## Biaxial strain in the (0001) plane as a control parameter for the minimum optical phonon frequency of LiCoO2 (R-3m)

The minimum optical phonon frequency of LiCoO2 (R-3m) was calculated with VASP 6.6.1 at the PBEsol level for several values of the biaxial strain in the (0001) plane, until a value of 254.09 cm⁻¹ was reached within 1.00 cm⁻¹. No runs are possible at settings other than -1.5, -0.75, 0, +0.75 and +1.5 %.

A value of 246.94 cm⁻¹ resulted from the initial run at 0 %. As the result fell short of the target and one run does not indicate the direction, a second calculation was performed at −0.75 %, yielding 253.51 cm⁻¹. Agreement within the tolerance was thereby reached after two runs, and the search was ended.